For GeO2 (rutile), where does the minimum direct gap hit 1.20 eV, to within 0.03 eV, as we vary the biaxial strain in the (100) plane? We find out with PBEsol in Quantum ESPRESSO 7.5. We're limited here, because the only settings available for a run are 0, +1.5, +3 and +4.5 %.

Beginning at 0 %, the result is 1.57 eV. The first run lay at the limit of the available settings, and its value is too high. Of the settings left, +3 % is taken next. The result is 1.19 eV.

That is close enough, and with two runs made the search is finished. Exactly 1.20 eV would come at about +2.92 %, interpolating between the runs.